### Search over biaxial strain in the (11-20) plane for a wanted volume per atom of GaIn4As3P2 (R3m)

This workflow looks for the biaxial strain in the (11-20) plane that brings the volume per atom of GaIn4As3P2 (R3m) to 25.82 Å³, allowing a deviation of 0.02 Å³, and answers the question with PBEsol calculations in Quantum ESPRESSO. No runs can be made between the listed settings, which are -0.5, 0, +0.5 and +1 %.

The first run, at 0 %, gives 25.98 Å³. The latest result is too high. The next setting is taken from the side indicated by the fact that stretching a crystal usually gives it more volume, so the search proceeds to -0.5 %, where the value is 25.81 Å³.

This meets the target within the allowed tolerance, and the search ends with two runs in total. Interpolation between the runs gives about -0.471 % as the setting for exactly 25.82 Å³.